Finding the thickness of a film with (010) faces that gives Zn3HgS4 (Cm) a chosen band gap

At which thickness of a film with (010) faces does the band gap of Zn3HgS4 (Cm) reach 2.066 eV, within 0.040 eV? Calculations with PBE in Quantum ESPRESSO answer this. Calculations are available only at 3.9, 5.9, 7.9 and 9.8 Å.

A first run at 3.9 Å yields 2.470 eV. At the first setting, which lies at one end of those available, the value is too high. It follows that the next candidate is 7.9 Å. This run gives 1.898 eV. The runs at 3.9 Å and 7.9 Å lie on either side of the target. At 5.9 Å, between them, the value is 2.061 eV. This is within the tolerance, so the search ends after three runs.